Target: band gap equal to 1.042 eV within 0.100 eV, among 8 crystals of space group Cmc2_1. Method PBE+D3(BJ), code VASP, one candidate per run.

Each candidate already has a calculated mean nearest-neighbour distance from earlier work. These are the values:

\begin{tabular}{lr}
\hline
candidate & mean nearest-neighbour distance (Å) \\
\hline
AlHO2 & 1.4504 \\
WTeC & 2.2292 \\
ZrTiTe4 & 2.7464 \\
Al3BN4 & 1.7280 \\
BrF3 & 1.8767 \\
HfSiTe4 & 2.6978 \\
SnO & 2.1680 \\
In2Te5 & 2.8305 \\
\hline
\end{tabular}

Earlier results for crystals of space group Cmc2_1 show that those with a larger mean nearest-neighbour distance mostly have a smaller band gap. That guides the choice here.

The calculated band gap of WTeC, the first candidate, is 0.000 eV.

Below target, so the next candidate has a smaller mean nearest-neighbour distance: BrF3 at 1.8767 Å. It gives 2.061 eV.

Fitting a line through the last two results gives a mean nearest-neighbour distance of roughly 2.0510 Å. Of the remaining crystals, SnO comes closest with 2.1680 Å, and gives 1.173 eV.

Result after three runs: no hit. Based on the values so far and the search rule, the crystal being sought should have a mean nearest-neighbour distance between 2.1680 Å and 2.2292 Å, but none of the untried candidates falls in that range. Closest was SnO at 1.173 eV.